Calculations with UPET 0.3.1 at the PET-MAD-S 1.6 level are used to find the share of P replaced by N at which Al3Ga2InP6 (Cm) has a bulk modulus of 131.7 GPa ± 4.0 GPa. Calculations are available only at 0, 16.7, 66.7 and 83.3 %.

A first calculation at 0 % gives 76.4 GPa. The search started at an end of the setting range. That run gave a value below the target, so the remaining candidates all lie on one side of it. 66.7 % is next and gives 133.4 GPa. This is within the tolerance, and the search ends. The interpolated setting for exactly 131.7 GPa is about 64.7 %.